Here we search among crystals. There are 15 crystals of space group I-42m to choose from. We want a minimum direct gap of 2.9 eV (within 0.1 eV). Each calculation uses CP2K 2026.2 with PBE and covers one candidate.

We already know the volume per atom of every candidate from earlier calculations. Here they are.

```json
[
  {"candidate": "Zr3SnO8", "volume per atom (Å³)": 11.78},
  {"candidate": "CdCu2SiTe4", "volume per atom (Å³)": 29.38},
  {"candidate": "ZrHf2TiS8", "volume per atom (Å³)": 20.44},
  {"candidate": "TiCu2HgS4", "volume per atom (Å³)": 20.79},
  {"candidate": "NaTi2BiO6", "volume per atom (Å³)": 11.73},
  {"candidate": "KScHf2O6", "volume per atom (Å³)": 12.73},
  {"candidate": "Li3SbTe4", "volume per atom (Å³)": 32.33},
  {"candidate": "KTi2BiO6", "volume per atom (Å³)": 12.14},
  {"candidate": "KLaTi2O6", "volume per atom (Å³)": 12.16},
  {"candidate": "KScTi2O6", "volume per atom (Å³)": 11.26},
  {"candidate": "Hf3SnO8", "volume per atom (Å³)": 11.33},
  {"candidate": "Zr2HfTiS8", "volume per atom (Å³)": 20.57},
  {"candidate": "Rb3NbO8", "volume per atom (Å³)": 18.01},
  {"candidate": "KScZr2O6", "volume per atom (Å³)": 13.22},
  {"candidate": "CaTi2PbO6", "volume per atom (Å³)": 12.10}
]
```

Here a rule from crystals of space group I-42m helps. As the volume per atom goes up, the minimum direct gap mostly goes down in these crystals. We choose accordingly.

1. First up: CdCu2SiTe4. We get a minimum direct gap of 0.3 eV.
2. With the result below the target, the search moved to KScZr2O6, whose volume per atom is smaller at 13.22 Å³, and obtained 3.1 eV.
3. Above the target, so the next candidate should have a larger volume per atom. ZrHf2TiS8, at 20.44 Å³, gives 0.7 eV.
4. To bring the value up, the next candidate has a smaller volume per atom: Rb3NbO8 (18.01 Å³). The result is 2.9 eV.

That is our crystal. In total we made four runs.